## Identification of a crystal with a specified mean nearest-neighbour distance among crystals of two elements

The aim is to identify which of 13 crystals of two elements has a mean nearest-neighbour distance of 2.0997 Å, within 0.0400 Å. The mean nearest-neighbour distance is calculated for one candidate at a time with r2SCAN+D3(BJ) in VASP.

Known values of the mean atomic mass for all candidates are given in the following table.

| candidate | mean atomic mass (u) |
|---|---|
| ZrSe2 (I4_1/amd) | 83 |
| TiSe2 (CdI2 type) | 69 |
| HfCl3 (P6_3/mcm) | 71 |
| AlCl3 (R-3) | 33 |
| BAs (R-3m) | 43 |
| Sb2Te3 (C2/m) | 125 |
| TaO2 (CdI2 type) | 71 |
| BaTe (rock salt) | 132 |
| LiBr (rock salt) | 43 |
| ZrSe2 (P4_2/nmc) | 83 |
| GaTe (C2/m) | 99 |
| BiI3 (R-3) | 147 |
| SnO2 (CdI2 type) | 50 |

In earlier results for crystals of two elements, the mean atomic mass and the mean nearest-neighbour distance mostly rise together: a higher mean atomic mass goes with a larger mean nearest-neighbour distance. This trend is used in selecting the next candidate. The search begins with BAs, giving 1.9054 Å. Being below the target, the result points to a higher mean atomic mass. For SnO2 (mean atomic mass 50 u), the calculation gave 2.0939 Å. The target of 2.0997 Å is thereby met within the tolerance, and this crystal is identified as the one sought.